We look for the number of layers that brings the minimum direct gap of SnSeS (P3m1) to 0.865 eV, within 0.030 eV, using LDA calculations in PySCF. All calculations use structures relaxed earlier with PBE+D3(BJ). Only the settings 1, 2, 3 and 4 layers are available for runs.

The first run, at 4 layers, gives 0.640 eV. An extreme setting was tried first, and its value is too low. The search therefore moves to the remaining side, starting with 3 layers, which yields 0.870 eV. This matches the target of 0.865 eV within the tolerance, so the search ends after two runs.